This search asks which of 15 crystals of space group P4/mmm reaches a maximum zone-centre phonon frequency without LO shift of 124.32 cm⁻¹, with a tolerance of 20.00 cm⁻¹. The calculations use PBEsol in GPAW 26.7.0 and treat the candidates one by one. For each candidate we also know the bulk modulus from previous calculations. These values are collected in the following table.

```
candidate	bulk modulus (GPa)
Al2Pt	133
TiTaRu2	251
V3Mo	217
VWSi2Ge2	189
Ti2AlRu	162
CaMgS2	68
InAuSn2	60
Ta2IrW	277
MnCd2	60
Ru2SiGe	256
SrMgTe2	40
CdPbS2	68
HfTiC2	256
Rb2SnPbI6	18
TaMoC2	348
```

For crystals of space group P4/mmm, earlier results suggest that a higher bulk modulus usually goes together with a higher maximum zone-centre phonon frequency without LO shift. This gives us a useful hint about which candidate to try next. For HfTiC2, the first candidate, the result is 660.87 cm⁻¹. Since the result is too high, the next candidate should have a lower bulk modulus. SrMgTe2, at 40 GPa, gives 168.00 cm⁻¹. A linear estimate from the last two results gives a bulk modulus of about 21 GPa. The closest remaining candidate is Rb2SnPbI6, at 18 GPa. The result is 122.09 cm⁻¹. We have found a suitable crystal: Rb2SnPbI6, with 122.09 cm⁻¹, after three runs in total.